Which of the crystals that contain arsenic meets the longitudinal speed of sound target

Among 11 crystals that contain arsenic, one with a longitudinal speed of sound of 4.89 km/s, within 0.05 km/s, is sought. Each candidate gets its own PBEsol+D3(BJ) calculation in SIESTA 5.4.2. Each candidate and its volume per atom, computed earlier:

| candidate | structure | volume per atom (Å³) |
|---|---|---|
| In3AsPN | Imm2 | 22.305 |
| GaInAsP | Pmm2 | 23.788 |
| Ga3As2P | P3m1 | 21.645 |
| In3As2P | Imm2 | 26.933 |
| InAs | Pa-3 | 25.154 |
| MgZnGe2As4 | I-4 | 23.201 |
| InAs | wurtzite | 27.928 |
| InAs | zinc blende | 27.908 |
| GaAs | Pa-3 | 20.549 |
| In2AsP | P-4m2 | 26.510 |
| Al5As2P3 | I-4m2 | 21.173 |

For crystals that contain arsenic, earlier calculations found a lower longitudinal speed of sound mostly where the volume per atom is larger. The next candidate is picked on that basis.

1. Al5As2P3 is calculated first and gives 6.87 km/s.
2. Since the value is too high, InAs (zinc blende) is tried next for its larger volume per atom of 27.908 Å³. It gives 4.13 km/s.
3. The last two results give a linear estimate of about 26.040 Å³ for the volume per atom. Among the remaining crystals In2AsP is closest, at 26.510 Å³. It gives 4.42 km/s.
4. A straight line through the last two results puts the target at a volume per atom of about 24.244 Å³. Of those left, GaInAsP comes nearest (23.788 Å³) and gives 4.90 km/s.

That matches the target of 4.89 km/s within the tolerance. Search done after four runs.